The aim is to find which of 9 crystals that contain tantalum has a formation energy of −0.62 eV/atom within 0.07 eV/atom. Calculations with PBE+D3(BJ) in the unnamed plane-wave code treat the candidates one after the other. For each candidate, the mean nearest-neighbour distance is known from earlier calculations, as the following table shows.

```
candidate   structure  mean nearest-neighbour distance (Å)
TaS2         fluorite                               2.5866
ScTaAs2Cl2       P2/m                               2.5594
TaWTeS3          P3m1                               2.4914
Ta3WSeS7         P3m1                               2.4616
TaAlF5           Immm                               1.8350
TaSe2        P6_3/mmc                               2.5935
HfTaSi2O8        C2/m                               1.7799
TaNb5Se3O9       P31m                               2.1510
Ta2W2Te3S5         Cm                               2.5094
```

The choice follows a trend from earlier results: among crystals that contain tantalum, a larger mean nearest-neighbour distance mostly comes with a higher formation energy. Our first calculation, for TaWTeS3, gives −0.83 eV/atom. The value falls short of the target. We therefore choose TaS2, whose mean nearest-neighbour distance is larger at 2.5866 Å, and obtain −0.65 eV/atom. This crystal fulfils the criterion, which concludes the search.